### Searching among crystals that contain antimony for a given minimum optical phonon frequency

The question is which of 12 crystals that contain antimony reaches a minimum optical phonon frequency of 49.3 cm⁻¹, within 3.0 cm⁻¹. We answer it by calculating one candidate after the other with PET-OMAD-S in UPET.

Below is the bulk modulus of each candidate, taken from earlier calculations.

| candidate | bulk modulus (GPa) |
|---|---|
| TaNbSb2 (Cm) | 140 |
| SrSb2O6 (P-31m) | 93 |
| LuNiSb (half-Heusler) | 107 |
| Al2GaSb2P (Cm) | 59 |
| Ga5Sb4As (R3m) | 51 |
| AlIn4Sb4As (R-3m) | 55 |
| NbSbAs2I2 (Imm2) | 16 |
| Al3SbAs2 (Imm2) | 61 |
| SrCaSbI (Pmmm) | 32 |
| GaInSbP3 (P3m1) | 52 |
| Al2In2BiSbAs2 (Pmm2) | 50 |
| AlIn3Sb3P (Pmm2) | 47 |

To choose the next candidate, we use a trend seen in earlier results for crystals that contain antimony: where the bulk modulus is higher, the minimum optical phonon frequency is mostly higher as well.

First we calculate AlIn4Sb4As and find 40.8 cm⁻¹. Since we are below the target, we choose a crystal with a higher bulk modulus. Al3SbAs2, at 61 GPa, gives 73.9 cm⁻¹. Since we are above the target, we choose a crystal with a lower bulk modulus. Al2GaSb2P, at 59 GPa, gives 59.7 cm⁻¹. The search stops here without finding the crystal. The rule we followed, together with what we have computed, points to a bulk modulus between 55 GPa and 59 GPa, but no candidate left to try has a value there. Of the crystals examined, AlIn4Sb4As came nearest, with 40.8 cm⁻¹.